Finding the biaxial strain in the (0001) plane for a set band gap in HfZnCdGeO6 (R3)

At which biaxial strain in the (0001) plane does the band gap of HfZnCdGeO6 (R3) come to 3.94 eV, within 0.01 eV? Calculations with HSE06 in VASP 6.6.1 answer this. A separate method, PBE, supplies the relaxed crystal structures used here. Runs are possible at 0, +0.75, +1.5 and +2.25 % only.

A first run at 0 % returns 4.02 eV.

The first result, from a setting at the end of the range, lies above the target. The remaining settings all lie on one side, and the search picks +0.75 % from them. This run returns 3.94 eV. The value falls within the tolerance of the target, which ends the search.